### Locating a target value of Drude plasma energy among crystals that contain silver

We sought, among 12 crystals that contain silver, a crystal with a Drude plasma energy of 5.0 eV, within 0.2 eV. The Drude plasma energy was calculated for one candidate at a time with PBEsol in GPAW 26.7.0.

Each candidate's Fermi velocity is already known from earlier calculations, and the values are tabulated as follows.

```
candidate	mean Fermi velocity (×10⁵ m/s)
LuAg2 (I4/mmm)	6.7
Al3Ag (P4/mmm)	11.1
Hf2Ag (I4/mmm)	4.6
LiAlAg2 (Heusler)	12.2
Cu2AgPt (P4mm)	8.0
AgIrWMo (Pmm2)	3.9
ScInAg2 (Heusler)	6.2
Li2AlAg (F-43m)	10.0
AlAg (Pmmn)	9.3
InAgAu (half-Heusler)	11.3
TiAgRu2 (I-4m2)	2.6
AlAg (P-3m1)	8.5
```

Earlier results for crystals that contain silver show that those with a higher Fermi velocity mostly have a higher Drude plasma energy, and this trend was used to guide the choice of candidates. We began with TiAgRu2, obtaining a Drude plasma energy of 3.8 eV. Since the result is too low, a candidate with a higher Fermi velocity was selected, namely AgIrWMo (3.9 ×10⁵ m/s), which gives 4.7 eV. A linear estimate from the two most recent results places the target near a Fermi velocity of 4.3 ×10⁵ m/s. The nearest remaining candidate is Hf2Ag, with 4.6 ×10⁵ m/s, which yields 3.7 eV. For Hf2Ag, the value departs from the target instead of approaching it. The Fermi velocity alone therefore does not account for the trend. As the result falls short of the target, we turned to LuAg2, whose Fermi velocity is higher (6.7 ×10⁵ m/s). The calculated value is 5.0 eV. This crystal is therefore the one sought, and the search ends here.